Goal: find, among 10 crystals that contain strontium, a crystal whose bulk modulus is 71.9 GPa give or take 5.0 GPa. Method: PET-MAD-S 1.6+D3(BJ), code: UPET, one crystal per run. Earlier calculations give the mean nearest-neighbour distance for each candidate, as listed below.

\begin{tabular}{lrr}
\hline
candidate & structure & mean nearest-neighbour distance (Å) \\
\hline
Sr2TaInN4 & C2/m & 2.2685 \\
SrSe & rock salt & 3.1163 \\
SrF2 & fluorite & 2.5012 \\
Ba5Sr3Zn4S12 & Pm & 2.5880 \\
SrSiAs2 & I-42d & 2.5338 \\
SrHfO3 & cubic perovskite & 2.2225 \\
SrCa2F6 & Immm & 2.3701 \\
SrPbI2F2 & R-3m & 2.8503 \\
BaSr3F8 & Pm-3m & 2.5286 \\
SrV2O6 & Fm-3m & 1.9482 \\
\hline
\end{tabular}

Earlier results tell us that for crystals that contain strontium, the bulk modulus is mostly lower when the mean nearest-neighbour distance is larger. That guides the choice here.

The first candidate is SrSe. Its bulk modulus comes out as 46.0 GPa. That is too low, so next we take a crystal with a smaller mean nearest-neighbour distance: SrPbI2F2, whose mean nearest-neighbour distance is 2.8503 Å. It gives 21.2 GPa. The result for SrPbI2F2 moved away from the target, against the rule of thumb, so the mean nearest-neighbour distance is not all that counts. We carry on with the search. To bring the value up we choose a smaller mean nearest-neighbour distance: Ba5Sr3Zn4S12 has 2.5880 Å and gives 49.5 GPa. A straight line through the last two results puts the target at a mean nearest-neighbour distance of about 2.3804 Å. Of the candidates left, SrCa2F6 comes nearest (2.3701 Å), and it gives 83.0 GPa. Drawing a straight line through the last two points, we expect the target near a mean nearest-neighbour distance of 2.4423 Å. So we take SrF2 (2.5012 Å) and get 75.3 GPa. The result lies within the tolerance, so this crystal is the one we wanted.